# Which share of S replaced by Se brings the extinction coefficient at 193 nm of CuInS2 (P-4m2) to a set value?

You vary the share of S replaced by Se for CuInS2 (P-4m2) until its extinction coefficient at 193 nm comes to 1.969 within 0.030. The calculations run in VASP 6.6.1 with r2SCAN (shifted to the HSE06 gap). Only the settings 0, 12.5, 62.5 and 87.5 % are available for runs.

The first run, at 12.5 %, gives 1.495. This lies too low. To learn which way the value moves, a second run at 0 % follows, giving 1.479. The value moved away from the target. You switch to 87.5 % on the other side and get 1.980. The value is within the tolerance, and the search ends after three runs.